## Finding the biaxial strain in the (001) plane for a target mean nearest-neighbour distance in SiGe (zinc blende)

We look for the biaxial strain in the (001) plane at which SiGe (zinc blende) has a mean nearest-neighbour distance of 2.3938 Å. A deviation of up to 0.0010 Å is accepted. The calculations use r2SCAN in VASP. Runs can be carried out at -1.5, -1, -0.5 and 0 % and at no other settings.

At −1 %, the first run gives 2.3908 Å. The last value was too low. It is known that stretching a crystal usually moves its atoms apart. We therefore try 0 %. With this setting the result is 2.4012 Å.

A linear estimate from the last two runs puts the target near −0.71 %. The closest setting that can be used is −0.5 %. The run there gives 2.3960 Å. Between −1 % and −0.5 % the result passes the target of 2.3938 Å. Neither of these neighbouring settings lands within the tolerance. There is no further setting between them. The closest is −0.5 %, giving 2.3960 Å. Linear interpolation places the target at about −0.71 %.

All runs from this section appear in the table below. They are given in the order in which they were made.

<table>
<tr><th>strain (%)</th><th>mean nearest-neighbour distance (Å)</th></tr>
<tr><td>−1</td><td>2.3908</td></tr>
<tr><td>0</td><td>2.4012</td></tr>
<tr><td>−0.5</td><td>2.3960</td></tr>
</table>